Finding the biaxial strain in the (11-20) plane at which MgZnCd2O4 (P3m1) reaches a set mean nearest-neighbour distance

Problem: at which biaxial strain in the (11-20) plane does the mean nearest-neighbour distance of MgZnCd2O4 (P3m1) reach 2.0360 Å, within 0.0006 Å? Calculations with MACE-MPA-0 in MACE 0.3.16 answer this. The setting must be one of -1.5, -1, -0.5 and 0 %, as no other runs are possible.

Starting at −0.5 %, the result is 2.0435 Å. Next step: −1 %, chosen because the value is too high and stretching a crystal usually moves its atoms apart. This run gives 2.0396 Å.

By a linear estimate from the last two runs, the target lies near −1.46 %. The closest setting available, −1.5 %, gives 2.0361 Å. The search therefore ends here, after three runs, with a result close enough to 2.0360 Å.